## Selecting from crystals of space group P3m1 that contain silver by shear modulus

Using PET-OMat-S in UPET, the shear modulus is calculated for candidates from 10 crystals of space group P3m1 that contain silver in turn until one lies within 2 GPa of 27 GPa.

The formation energy of each candidate is known from earlier calculations and is listed below.

```
candidate   formation energy (eV/atom)
In3NiAg                         -0.057
K3NaAg8                         -0.032
Co5Ag6Ir                         0.306
CdAg2Au                         -0.049
Ga2Cu3Ag                         0.027
Co5Ag6Au                         0.255
CuAgPt                          -0.049
Co5Ni4Ag                         0.110
CuAg2Ru                          0.275
CuAgAu3Sn3                      -0.097
```

Earlier results for crystals of space group P3m1 that contain silver show that those with a higher formation energy mostly have a higher shear modulus. This guides the choice of the next candidate.

Starting with Co5Ni4Ag, the result is 74 GPa. The value exceeds the target, so the search moves to a lower formation energy. CuAgAu3Sn3, at -0.097 eV/atom, gives 15 GPa. Fitting a straight line to the last two points gives a target formation energy near -0.055 eV/atom. In3NiAg, with -0.057 eV/atom, is the nearest candidate left and gives 26 GPa. The value falls inside the tolerance. This is the crystal the search was for.